The aim was to find, among 10 crystals that contain germanium, one whose minimum direct gap is 1.56 eV to within 0.10 eV, calculating candidates one after another with SCAN in GPAW 26.7.0. Each structure was first relaxed with PBEsol, and these calculations started from the result. For each candidate the mean atomic mass was known beforehand, as the table shows.

| candidate | structure | mean atomic mass (u) |
|---|---|---|
| SiGe | P3m1 | 50 |
| GeO2 | P3_121 | 35 |
| GePbO4 | Pmn2_1 | 57 |
| Si3GeO8 | P-4 | 24 |
| GeO2 | P6_322 | 35 |
| Si2Ge | P-3m1 | 43 |
| ZnGeO3 | R-3 | 37 |
| Si14GeSn | P-42m | 37 |
| SiGe7 | P3m1 | 67 |
| RuGe | P2_13 | 87 |

The choice is guided by earlier results for crystals that contain germanium, in which a higher mean atomic mass mostly came with a smaller minimum direct gap.

1. The first candidate is SiGe, whose minimum direct gap comes out as 1.07 eV.
2. This is too low, so we turned to a crystal with a lower mean atomic mass: Si2Ge, whose mean atomic mass is 43 u, gives 1.51 eV.

That is close enough to the target, 1.56 eV, and the search ends with this crystal after two runs.